**Setting the pressure to hit a target effective hole mass for H4SeC7 (Pbca)**

I looked for the pressure at which H4SeC7 (Pbca) has an effective hole mass of 1.12 mₑ, within 0.03 mₑ. The runs used r2SCAN+D3(BJ) in the unnamed plane-wave code. Keep in mind that the settings are limited to 0, 1, 2 and 4 GPa.

At 0 GPa, the result was 1.56 mₑ.

The value from the first run was too high, and that run already used an extreme setting. So the search can only go one way. 2 GPa comes next and gives 1.14 mₑ. This lies within the tolerance of the target. The search took two runs.